Which of 14 crystals that contain germanium has a minimum direct gap of 0.6 eV, within 0.1 eV? The minimum direct gap is calculated with PBEsol in GPAW 26.7.0, one candidate at a time.

Earlier calculations have given the mean nearest-neighbour distance for every candidate. These values are collected below.

| candidate | structure | mean nearest-neighbour distance (Å) |
|---|---|---|
| SiGe5 | P2_1 | 2.4527 |
| Ge2SnTe3 | Cm | 2.8705 |
| K2GeF6 | Fm-3m | 2.0619 |
| CsGeI2Cl | Pmm2 | 2.8994 |
| HfGeO4 | P321 | 1.8342 |
| TiNiGe | half-Heusler | 2.4226 |
| Ge5Te2Se2S | Cm | 2.6613 |
| Si5GeN8 | R-3m | 1.8218 |
| SrMgGe | half-Heusler | 3.0223 |
| ZnGeO2 | Cmc2_1 | 1.9098 |
| Ge6TeSe3S2 | P1 | 2.5728 |
| Ba2ZnGe2O7 | P-42_1m | 1.9367 |
| ZnGe2SnO7 | C2 | 1.8156 |
| SiGe | Ama2 | 2.3815 |

For crystals that contain germanium, a smaller minimum direct gap has mostly been found together with a larger mean nearest-neighbour distance in earlier results, and candidates are chosen on this basis.

Starting with Ba2ZnGe2O7, the result is 3.2 eV. Since the result is too high, a larger mean nearest-neighbour distance is required. The candidate Ge6TeSe3S2 (2.5728 Å) gives 0.2 eV. By a straight line through the last two points, the target lies near a mean nearest-neighbour distance of 2.4880 Å. SiGe5, with 2.4527 Å, comes closest and gives 0.6 eV. The crystal looked for is thus identified, its result matching the target of 0.6 eV.